Our goal is a band gap of 1.1 eV for CdTe (zinc blende), within 0.1 eV, and the setting we can change is the share of Cd replaced by Hg. We find it by running HSE06 calculations in VASP 6.6.1. The crystal structures used here were relaxed beforehand with a different method, r2SCAN. We cannot choose any setting we like here. The only ones we can run are 0, 25, 50 and 75 %.

As a starting point we choose 0 %, and the calculation gives 1.5 eV.

With 25 %, the next run gives 1.1 eV. We chose this setting because the first run, made at one end of the range, gave a value that was too high, which leaves only the settings on one side.

This is within the tolerance, so we stop. In total the search needed two runs.